Determination of the pressure that gave MgCdSn2O6 (R3) the wanted maximum zone-centre phonon frequency without LO shift

The objective was a maximum zone-centre phonon frequency without LO shift of 611.79 cm⁻¹ (tolerance 4.00 cm⁻¹) for MgCdSn2O6 (R3), adjusted through the pressure. Runs were done in VASP 6.6.1 with PBE. Runs were possible only at 0, 4, 8 and 16 GPa.

A first calculation at 16 GPa returned 674.61 cm⁻¹. The search started from an end setting, where the value was found to be too high. This left settings on one side only. 8 GPa followed and yielded 635.01 cm⁻¹. A straight line through the last two runs reached the target at about 3.3 GPa. The nearest available setting was 4 GPa, which gave 613.13 cm⁻¹. That value lay within the tolerance, and the search was closed.